**Search among crystals of space group P4/mmm for a target formation energy**

Which of 10 crystals of space group P4/mmm has a formation energy of -1.85 eV/atom, within 0.08 eV/atom? The search answers this by calculating one candidate at a time with LDA in GPAW 26.7.0.

The mean nearest-neighbour distance of each candidate is known from earlier calculations. The table lists these values.

| candidate | mean nearest-neighbour distance (Å) |
|---|---|
| VPd | 2.6298 |
| IrRu | 2.6620 |
| HfTiC2 | 2.2153 |
| TiVPb2O6 | 2.0726 |
| Al4CoPt | 2.4562 |
| CsPbBr2F | 2.8536 |
| BaCaPb2O6 | 2.2518 |
| Ba2CaPbO | 2.7631 |
| TiSnPb2O6 | 2.1114 |
| AgPb | 3.0591 |

Among crystals of space group P4/mmm, a larger mean nearest-neighbour distance mostly goes with a higher formation energy. The search uses this to pick candidates. Candidate 1 is AgPb, with a formation energy of 0.11 eV/atom. This result is too high. A crystal with a smaller mean nearest-neighbour distance is therefore next. This is BaCaPb2O6, with a mean nearest-neighbour distance of 2.2518 Å. It gives -1.90 eV/atom. This is within the tolerance. This crystal is the one sought.